Search over biaxial strain in the (110) plane for a target density of Si (diamond)

This section determines the biaxial strain in the (110) plane for which Si (diamond) has a density of 2.42 g/cm³, with a tolerance of 0.01 g/cm³. The calculations were done with VASP 6.6.1 at the r2SCAN level. Runs are limited to -3, -1.5, 0, +1.5 and +3 %.

At 0 %, the calculated value is 2.32 g/cm³.

Given that the present value is too low and that stretching a crystal usually lowers its density, the appropriate next setting is -3 %. It gives 2.42 g/cm³.

This is within the tolerance, and the search ends.